LuAl7Au3 (R-3c): transverse strain controlled by strain along [11-20] under uniaxial stress

The target is a transverse strain of −0.28 % for LuAl7Au3 (R-3c), to within 0.03 %. The setting varied is strain along [11-20] under uniaxial stress, and each run uses PBE in the unnamed code. Calculations are available only at the following settings: -1, -0.5, +0.5 and +1 %.

The search begins at −1 %, with a result of 0.27 %. So far the result is too high, and a crystal that is stretched in one direction usually shrinks across it. The search therefore moves to +0.5 %, which gives −0.14 %.

On a straight line through the previous two results the target falls at about +1.01 %. Running at +1 %, the nearest setting, gives −0.28 %. That result meets the target of −0.28 % within the tolerance, so no further runs are needed.